Screening crystals of space group Cmce for a target volume per atom

Calculations with PBE+D3(BJ) in VASP 6.6.1 were run on one candidate at a time to find which of 8 crystals of space group Cmce had a volume per atom of 39.9 Å³, within 0.6 Å³.

The candidates and their known mean atomic mass were as follows.

| candidate | mean atomic mass (u) |
|---|---|
| F | 19.00 |
| LiP2 | 22.96 |
| Ga | 69.72 |
| As | 74.92 |
| Br | 79.90 |
| I | 126.90 |
| Cl | 35.45 |
| CS2 | 25.38 |

The choice was guided by earlier results for crystals of space group Cmce: in most of them, a higher mean atomic mass came with a larger volume per atom. The first candidate was Ga, with a volume per atom of 19.4 Å³. To bring the value up toward the target, I was taken next for its higher mean atomic mass of 126.90 u. The result was 39.8 Å³. With a result within the tolerance around the target of 39.9 Å³, this crystal was taken as the match after two runs.